Screening crystals of two elements for a target bulk modulus

We search 10 crystals of two elements for a bulk modulus of 94.3 GPa, allowing 5.0 GPa. The candidates are calculated one after another with PET-OMat-S, using UPET.

The volume per atom of the candidates, from earlier calculations, is as follows.

<table>
<tr><th>candidate</th><th>structure</th><th>volume per atom (Å³)</th></tr>
<tr><td>Cd4Pt3</td><td>C2/m</td><td>21.0</td></tr>
<tr><td>TiAl2</td><td>fluorite</td><td>19.9</td></tr>
<tr><td>Sc2Se3</td><td>Immm</td><td>24.8</td></tr>
<tr><td>ThP2</td><td>Pnma</td><td>21.7</td></tr>
<tr><td>CoRu4</td><td>R-3m</td><td>13.3</td></tr>
<tr><td>NiSi</td><td>Pnma</td><td>12.1</td></tr>
<tr><td>Cr5Ni</td><td>Cmmm</td><td>11.5</td></tr>
<tr><td>ThCu2</td><td>P6/mmm</td><td>19.4</td></tr>
<tr><td>Cu2Ir</td><td>CdI2 type</td><td>13.0</td></tr>
<tr><td>Ti3Ga</td><td>Fm-3m</td><td>16.5</td></tr>
</table>

In crystals of two elements, as earlier results show, the bulk modulus is mostly lower where the volume per atom is larger. This points to which candidate to take.

The first candidate is NiSi, with a bulk modulus of 164.4 GPa. To bring the value down, we pick a crystal whose volume per atom is larger: Ti3Ga, at 16.5 Å³. The result is 107.3 GPa. Too high. A larger volume per atom should help, so the next candidate is ThCu2, with a volume per atom of 19.4 Å³. It gives 94.5 GPa. This crystal meets the target of 94.3 GPa within the tolerance, so it is the one we wanted.